A search among crystals of space group P-43m for a chosen bulk modulus

Which of 11 crystals of space group P-43m has a bulk modulus of 110.38 GPa, within 6.00 GPa? The bulk modulus is calculated for one candidate at a time, with SevenNet-l3i5 in SevenNet. We start from earlier calculations. They give the following volume per atom for the candidates.

| candidate | volume per atom (Å³) |
|---|---|
| Al3BP4 | 17.74 |
| Mn8Ru4SiGe3 | 12.70 |
| Al5Ga3Au4 | 19.04 |
| Y4NiPt3Sb4 | 23.57 |
| Ca4Mg3Ge4Pb | 26.66 |
| Cd4Te3Se | 34.79 |
| V4Co4SiGe3 | 13.98 |
| Na3CaLaSe4 | 32.85 |
| FeCu3S4 | 19.20 |
| Pt4Si5Ge3 | 16.78 |
| Si7Ge | 20.79 |

For crystals of space group P-43m, earlier results help. When the volume per atom is larger, the bulk modulus is mostly lower. The choice follows this trend. For Si7Ge, the first candidate, the calculation gives 89.67 GPa. Too low. We move to a smaller volume per atom and pick Al3BP4 (17.74 Å³). The result is 108.22 GPa. Close enough. This is the crystal with a result near 110.38 GPa, and no more candidates are needed.